We look for the pressure at which Ge3PbTe4 (R3m) has a minimum direct gap of 0.87 eV. A difference of 0.02 eV is allowed. The runs use QSGW in VASP. We did not relax the structures again. They had been relaxed with HSE06 before. The choice is limited to 0, 1, 2 and 3 GPa. A run at a setting in between is not possible.

Our first calculation is at 0 GPa. It yields 1.10 eV. The first setting lies at the end of the range. Its value is too high. So the search continues on the one side that is left, with 2 GPa. This gives 0.87 eV. The result lies within the tolerance of the target value. We stop.